The workflow calculates the density of 14 crystals of three elements, one at a time. It stops when a result lies within 0.200 g/cm³ of 4.249 g/cm³. The calculations use PBEsol in VASP. The table below gives the known mean atomic mass of each candidate.

<table>
<tr><th>candidate</th><th>structure</th><th>mean atomic mass (u)</th></tr>
<tr><td>Fe5SiB2</td><td>I4/mcm</td><td>41</td></tr>
<tr><td>MnPd6Pt</td><td>P4/mmm</td><td>111</td></tr>
<tr><td>Li8PtO6</td><td>R-3</td><td>23</td></tr>
<tr><td>Ga5As2P3</td><td>I-4m2</td><td>59</td></tr>
<tr><td>Ga2FeCo</td><td>P2_1</td><td>64</td></tr>
<tr><td>MnHgS2</td><td>R3m</td><td>80</td></tr>
<tr><td>AlAuSe2</td><td>R3m</td><td>95</td></tr>
<tr><td>MgBe3Se4</td><td>P-43m</td><td>46</td></tr>
<tr><td>K2PdSe2</td><td>Immm</td><td>69</td></tr>
<tr><td>CsAuO2</td><td>Cmcm</td><td>90</td></tr>
<tr><td>NbPdSi</td><td>P-62m</td><td>76</td></tr>
<tr><td>Zr2TaC3</td><td>P-6m2</td><td>67</td></tr>
<tr><td>Ge2OF2</td><td>P4_2/nmc</td><td>40</td></tr>
<tr><td>NaSe3N</td><td>R-3c</td><td>55</td></tr>
</table>

Among crystals of three elements, a higher mean atomic mass mostly goes with a higher density. The search uses this to choose the next candidate. Zr2TaC3 is calculated first. It gives 7.769 g/cm³. The target is lower than this result. The next choice is Ge2OF2, whose mean atomic mass is lower, at 40 u. It gives 4.372 g/cm³. This crystal meets the tolerance. The search among candidates is complete.